The aim is to find the strain along the line at right angles to a shortest lattice vector under uniaxial stress at which the film height of HfSnTe2S2 (single layer) reaches 3.344 Å, within 0.005 Å. Calculations with PBEsol in VASP are used to answer this. Only the settings -3, -1.5, 0, +1.5 and +3 % were available for the runs.

The search begins at +1.5 %, with a result of 3.260 Å. This is too low, and a single run does not show which direction to go, so a second run is made at +3 %. It gives 3.237 Å. A straight line through the last two runs reaches the target at about -4.0 %. The nearest available setting is -3 %, which gives 3.346 Å. The value is close enough to the target, and the search ends after three runs.